The question is which of 11 films that contain indium has a band gap of 1.594 eV, within 0.070 eV. I answer it by calculating the candidates one after another with r2SCAN in the unnamed code. Here are the known values of the mean nearest-neighbour distance for the candidates, taken from earlier calculations.

| candidate | crystal structure | film | mean nearest-neighbour distance (Å) |
|---|---|---|---|
| In5AsP4(11-20) | R3m | 6.4 Å | 2.5447 |
| In8Ag3Au(111) | Pm-3m | 11.4 Å | 2.8349 |
| In2O3(010) | Pbcn | 5.5 Å | 2.0799 |
| YScInN3(010) | – | 7 Å, Y at the surface | 2.2830 |
| AlGaInP3(110) | C222_1 | 5.3 Å | 2.3637 |
| AlInBAs3(100) | Imm2 | 7.6 Å | 2.2998 |
| Sc2InN3(10-10) | P-3m1 | 11.2 Å | 2.1257 |
| AlInO3(10-10) | P6_3/mmc | 11.3 Å | 1.9079 |
| InNi3(0001) | P6_3/mmc | 4.2 Å | 2.4644 |
| In2SbP(11-20) | – | 8 Å, P at the surface | 2.7097 |
| Al3InBAs5(11-20) | R3m | 3.9 Å | 2.2941 |

Among films that contain indium, earlier results show that a larger mean nearest-neighbour distance mostly goes with a smaller band gap. I let this guide which candidate to try.

The first calculation, for In5AsP4(11-20), gives 0.890 eV.

The value is below the target. I therefore chose YScInN3(010), with its smaller mean nearest-neighbour distance of 2.2830 Å, and got 1.596 eV.

With this result, I have found the crystal I was looking for, after two runs.